We search 13 films that contain palladium for one with a density of states near the Fermi level of 0.359 states/eV per atom, within 0.040 states/eV per atom. Each candidate is calculated in turn with r2SCAN in the unnamed plane-wave code. The table below lists the mean nearest-neighbour distance of each candidate, taken from earlier calculations.

```
candidate	crystal structure	film	mean nearest-neighbour distance (Å)
BaPdAs(11-20)	P-6m2	8.6 Å	2.7340
BaPdSiGe2(100)	I4mm	9.0 Å	2.6791
AlPd16Si(001)	–	8 Å, Si at the surface	2.5380
InNiPdSb(100)	Pmn2_1	5.5 Å	2.5377
NiPdSi2(001)	P2_1/m	11.8 Å	2.3068
ThPd(001)	Pnma	5.8 Å	2.8253
Co2PdPtSi4(010)	–	12 Å, Pd at the surface	2.2843
Hf3PdSi4(100)	–	14 Å, Pd at the surface	2.5328
CuPd(10-10)	–	9 Å, Cu at the surface	2.5315
AgPd3(100)	I4/mmm	3.9 Å	2.6978
TiPdGe(10-10)	P-62m	18.9 Å	2.5496
Pd4As4TeSe3(110)	–	9 Å, Te at the surface	2.4604
Co3Pd2PtSeO5(100)	–	13 Å, Se at the surface	1.9384
```

In earlier results for films that contain palladium, a larger mean nearest-neighbour distance usually came with a higher density of states near the Fermi level. The search makes use of this.

We start with AgPd3(100), which gives 1.272 states/eV per atom. This is too high, so we go to a crystal with a smaller mean nearest-neighbour distance: Co2PdPtSi4(010), whose mean nearest-neighbour distance is 2.2843 Å. It gives 0.265 states/eV per atom. A straight line through the last two points reaches the target at a mean nearest-neighbour distance near 2.3229 Å. The best match left is NiPdSi2(001), with a mean nearest-neighbour distance of 2.3068 Å, which gives 0.383 states/eV per atom. This crystal meets the target of 0.359 states/eV per atom, so the search stops after three runs.